# Target density of Hf4CN3 (Cmmm): scan over biaxial strain in the (001) plane

At which biaxial strain in the (001) plane does the density of Hf4CN3 (Cmmm) come to 13.342 g/cm³, within 0.020 g/cm³? Runs with PET-MAD-S 1.6 in UPET 0.3.1 were made to find out. No runs were possible between or beyond the listed settings, which were -1, -0.5, 0, +0.5 and +1 %.

The search began at 0 %, which gave 13.434 g/cm³.

The result up to this point was too high, and stretching a crystal usually lowers its density. The search therefore went on with +1 %, which gave 13.249 g/cm³.

The last two runs, joined by a straight line, met the target near +0.50 %. The next run used +0.5 %, as near as was available, and gave 13.342 g/cm³.

This was within the tolerance, and the search ended after three runs.